# Finding a crystal with a wanted mean nearest-neighbour distance among crystals that contain lead

Using r2SCAN in VASP, I calculated the mean nearest-neighbour distance for one candidate at a time, to find which of 11 crystals that contain lead reaches 2.87 Å within 0.04 Å.

The table below lists the mean atomic mass of each candidate, which was known beforehand:

```
candidate          mean atomic mass (u)
Au2PbO4 (I4_1/a)                     95
SrTi2PbO6 (P4mm)                     49
Sr2TiPbO6 (Amm2)                     53
Ge2PbTe2Se (Cm)                     114
MgPb2Se2S (P3m1)                    105
PbAs2O6 (P-31m)                      50
Ge2PbTe3 (Immm)                     123
SiPb7 (P3m1)                        185
Sn3PbSeS3 (Pm-3m)                    92
LiScPb2O6 (P-31m)                    56
Pb4SeS3 (Pm-3m)                     125
```

To choose the next candidate, I relied on earlier results for crystals that contain lead: those with a higher mean atomic mass mostly show a larger mean nearest-neighbour distance.

1. I began with Au2PbO4, whose mean nearest-neighbour distance came out as 2.10 Å.
2. The result being too low, the next candidate was SiPb7, which has a higher mean atomic mass (185 u). It gave 2.89 Å.

This is the crystal I was looking for, so the search ends here.